**Search among crystals that contain ruthenium for a target density of states near the Fermi level**

We searched 16 crystals that contain ruthenium for one with a density of states near the Fermi level of 0.65 states/eV per atom (within 0.03 states/eV per atom). Candidates were calculated one after another with TPSS in VASP 6.6.1. We did not relax the structures again. They had been relaxed earlier with r2SCAN.

For each candidate, the mean atomic mass was known beforehand:

\begin{tabular}{lrr}
\hline
candidate & structure & mean atomic mass (u) \\
\hline
Nb2RuN3 & P-3m1 & 54.8 \\
RuMo & P-3m1 & 98.5 \\
RuMoN & P4/nmm & 70.3 \\
Al4CuRu & P4/mmm & 45.4 \\
Sr2TiRuO6 & P4/mmm & 42.0 \\
Ni2Ru2SiGe3 & Pm & 70.7 \\
NiCuRu & Imm2 & 74.4 \\
ZrRuSi & P-62m & 73.5 \\
RuO2 & rutile & 44.4 \\
CoNiRuSi6 & I4mm & 43.0 \\
NbRuO4 & Cmmm & 43.0 \\
ZrRu3Si2Ge2 & Pm & 74.5 \\
TiAlRu2 & P4/mmm & 69.2 \\
Al6CuRu2 & C2/m & 47.5 \\
NbRuN & P4/nmm & 69.3 \\
IrRuO4 & Cmmm & 59.5 \\
\hline
\end{tabular}

The choice followed earlier results for crystals that contain ruthenium, in which a higher mean atomic mass was mostly accompanied by a higher density of states near the Fermi level.

For NiCuRu, the first candidate, the result was 1.47 states/eV per atom. Since the result was too high, we chose Sr2TiRuO6, with a lower mean atomic mass (42.0 u). Its result was 0.33 states/eV per atom. A straight line through the last two results put the target at a mean atomic mass of about 51.1 u. The nearest remaining candidate was Al6CuRu2 (47.5 u), which gave 0.21 states/eV per atom. Against the rule of thumb, Al6CuRu2 took the result further from the target. The mean atomic mass alone did not decide it, and we continued. Since the result was too low, we chose RuMoN, with a higher mean atomic mass (70.3 u). Its result was 0.69 states/eV per atom. A linear estimate gave about 68.4 u for the mean atomic mass. The closest candidate left was TiAlRu2, with 69.2 u, and it came out at 0.61 states/eV per atom. Since the result was too low, we chose NbRuN, with a higher mean atomic mass (69.3 u). Its result was 0.66 states/eV per atom. The result was within the tolerance, and the search ended with this crystal.